The task is to find the biaxial strain in the (010) plane at which FeNiP (Pm) has a strain normal to the plane of −2.2 %, to within 0.2 %. The strain normal to the plane is calculated with PBE in VASP. Runs are possible at -2, -1, +1 and +2 % and at no other setting.

The first run, at +1 %, gives −1.1 %.

It is known that a crystal that is stretched in a plane usually gets thinner across it. Since the value so far is too high, this points the search toward +2 %, and that setting gives −2.3 %.

The search is therefore complete after two runs, with the result within the tolerance.

The exact value of −2.2 % would lie at about +1.92 %, by interpolation between the runs.